Using VASP 6.6.1 with r2SCAN+rVV10, I went through 8 crystals with the wurtzite structure one at a time to find one with an elastic constant C12 of 47.7 GPa, within 0.7 GPa.

We already have the volume per atom for all candidates from earlier calculations:

| candidate | volume per atom (Å³) |
|---|---|
| CdTe | 34.75 |
| InN | 15.52 |
| CdSe | 28.61 |
| HgSe | 29.27 |
| InSb | 34.77 |
| InAs | 28.18 |
| HgTe | 35.01 |
| InP | 25.48 |

Among crystals with the wurtzite structure, a larger volume per atom has mostly gone with a lower elastic constant C12 in earlier results, so the search uses that as a guide. Starting with CdTe, the calculated elastic constant C12 is 35.5 GPa. That's too low, so next is a crystal with a smaller volume per atom: HgSe, at 29.27 Å³. It gives 47.6 GPa. This result fits, so this crystal is the answer and the search ends.